Finding a target formation energy among crystals of space group C2

PBEsol calculations in GPAW are used to find, among 15 crystals of space group C2, one with a formation energy of −2.838 eV/atom. A result within 0.100 eV/atom counts as a match. Candidates are calculated one by one.

Below is the volume per atom for every candidate. These values were calculated earlier.

| candidate | volume per atom (Å³) |
|---|---|
| MgV2ZnF10 | 12.4 |
| Zn2SnPbSb2As2 | 28.5 |
| CuAg3Hg2Sn2Te8 | 31.9 |
| LiAgP2Se6 | 22.5 |
| Ga2Cd2BiSbS8 | 24.9 |
| Ta3NbP4 | 15.5 |
| Li4SiCS6 | 18.5 |
| Zn2Sn2AsP3 | 22.9 |
| LaLuTa2O8 | 12.6 |
| Sn2Pb3Te3SeS | 29.8 |
| Si3GeSnC3 | 13.8 |
| ZrSi2O6 | 15.6 |
| TiNbSi3Ge | 14.5 |
| TiC3O8 | 8.8 |
| Al3In4As7 | 25.7 |

Earlier data on crystals of space group C2 link the volume per atom to the formation energy. A larger volume per atom there mostly means a higher formation energy. This directs the search.

The first candidate is CuAg3Hg2Sn2Te8. Its formation energy comes out at −0.110 eV/atom.

Above the target. The search turns to TiNbSi3Ge, whose volume per atom is 14.5 Å³, a smaller value. Its result is −0.601 eV/atom.

This is too high. A crystal with a smaller volume per atom is next: MgV2ZnF10, with 12.4 Å³. It gives −2.792 eV/atom.

The crystal meets the target. No further candidates are needed.